## Search over share of Br replaced by Cl for a given formation energy of CsSnBr3 (Pnma)

The question is at which share of Br replaced by Cl the formation energy of CsSnBr3 (Pnma) comes to −1.6401 eV/atom, within 0.0030 eV/atom. The runs use r2SCAN in the unnamed code. Only the settings 0, 16.7, 58.3, 91.7 and 100 % can be computed.

The first run, at 91.7 %, gives −1.6320 eV/atom. This is too high. The direction is not yet known, so a second run is made at 58.3 %. It gives −1.5678 eV/atom. The step made things worse. At 100 %, on the other side, the run gives −1.6458 eV/atom. The search ends without a match. The target −1.6401 eV/atom lies between the results for 91.7 % and 100 %. These are neighbouring settings. Both results miss the tolerance. Setting 100 % comes closest, at −1.6458 eV/atom. Linear interpolation gives about 96.6 %.

All runs described above are given below, in order.

| share replaced (%) | formation energy (eV/atom) |
|---|---|
| 91.7 | −1.6320 |
| 58.3 | −1.5678 |
| 100 | −1.6458 |